The task is to pick from 10 sheets that contain gallium the one whose ionisation energy is 6.028 eV, to within 0.060 eV. Each candidate in turn is calculated with PBE0@PBE, using GPAW. Before these calculations, each structure was relaxed with PBE+D3(BJ).

Earlier calculations give the band gap of each candidate:

```
candidate                           form  band gap (eV)
Ga3TeSe2                        2 layers           2.54
GaSBr                       single layer           3.01
GaTe       turned 180°, Te over a hollow           2.00
GaTeCl                          2 layers           3.67
AlGaCl6                     single layer           6.11
GaSe                        single layer           3.54
Ga2SeS                      single layer           3.83
Ga4TeSe2S                       2 layers           2.75
GaS                         single layer           4.02
Ga5In3Se8                   single layer           3.19
```

Earlier results on sheets that contain gallium show band gap and ionisation energy rising together in most cases. So a larger band gap points to a higher ionisation energy. We start with AlGaCl6, which gives 9.278 eV. We need to come down, so we choose Ga4TeSe2S, whose band gap is smaller, at 2.75 eV. This gives 6.003 eV. This is the crystal we looked for.